**Tuning the minimum direct gap of HfO2 (P2_1/c) by biaxial strain in the (001) plane**

The task is to locate the biaxial strain in the (001) plane for which the minimum direct gap of HfO2 (P2_1/c) equals 4.21 eV, with a tolerance of 0.01 eV. All runs use vdW-DF-cx in SIESTA. For the relaxation of the structures, which was done first, r2SCAN was used. Calculations are available only at -2.25, -1.5, -0.75 and 0 %, so the question can be answered only for these settings.

A first calculation is made at 0 % and gives 4.08 eV. Because the opening run at the extreme end of the range already produced a value below the target, the search could move in one direction only. At -1.5 % the result was 4.14 eV. The last step moved in the right direction but not far enough. A run further on, at -2.25 %, gives 4.21 eV. With this value inside the tolerance, no further runs are needed.